Calculations with PBE in GPAW were run one candidate at a time to find which of 13 crystals that contain chlorine gives an effective electron mass of 0.208 mₑ within 0.020 mₑ. Values of band gap for all candidates, taken from previous calculations, were as follows.

```
candidate	band gap (eV)
K2AlAgCl6 (Fm-3m)	2.2
CsSrCl3 (P1)	5.0
Cs2SnI3Cl3 (Fmm2)	0.8
Ag4Br3Cl (Pm-3m)	0.6
Cs2Sr2Br3Cl3 (P-4m2)	4.5
Ba3CaCl4F4 (I4mm)	5.4
NaLi5CdCl8 (Immm)	4.2
Cs2SnCl6 (Fm-3m)	2.7
Ag3TeS3Cl (R3m)	1.1
InTl2AgCl6 (P-3m1)	2.8
Na3BrCl2 (P-6m2)	3.9
NaAgBrCl (R3m)	2.2
Li4BrCl3 (Pm-3m)	5.9
```

The choice was guided by earlier results for crystals that contain chlorine, among which a larger band gap mostly went with a larger effective electron mass.

NaLi5CdCl8 was calculated first. Its effective electron mass came out at 0.497 mₑ. The value was above the target. K2AlAgCl6 followed, with a smaller band gap of 2.2 eV, and yielded 0.316 mₑ. A straight line through the last two results put the target at a band gap of about 1.0 eV. Of the remaining candidates, Ag3TeS3Cl came nearest (1.1 eV) and gave 0.249 mₑ. With the result too high, the search moved to a smaller band gap: Cs2SnI3Cl3 (0.8 eV), which gave 0.424 mₑ. For Cs2SnI3Cl3, the value went the wrong way despite the band gap. Other factors evidently played a part, and the search went on. Since the value exceeded the target, Ag4Br3Cl was chosen for its smaller band gap of 0.6 eV. The result was 0.212 mₑ. This crystal satisfied the criterion, and the search was closed.